## Matching a set density of states near the Fermi level within crystals of space group P4mm that contain platinum

For 9 crystals of space group P4mm that contain platinum, the question is which one has a density of states near the Fermi level of 1.012 states/eV per atom, give or take 0.009 states/eV per atom. The density of states near the Fermi level of each candidate is calculated in turn with PBE in the unnamed code. Listed below is the volume per atom of the candidates, as found in earlier calculations.

```
candidate    volume per atom (Å³)
Ni2Pt2Si3Ge                13.844
Mn2Fe2Ni5Pt                12.201
NiPtIr3Si5                 13.264
VPtRu3Si5                  13.067
Zr2Pt3Ir3B2                15.099
Ta2Pt3Ir3B2                15.032
Mn2Pt3Ir3B2                14.251
Hf2Co3Pt3B2                13.457
Hf2Pt3Rh3B2                14.827
```

Earlier results for crystals of space group P4mm that contain platinum show that those with a larger volume per atom mostly have a lower density of states near the Fermi level. This guides the choice of candidates.

The first candidate is VPtRu3Si5, and its density of states near the Fermi level comes out as 0.388 states/eV per atom.

The result falls short of the target. Moving to a smaller volume per atom, the next candidate is Mn2Fe2Ni5Pt (12.201 Å³), which gives 1.015 states/eV per atom.

Here the search is complete. This is the crystal that matches 1.012 states/eV per atom.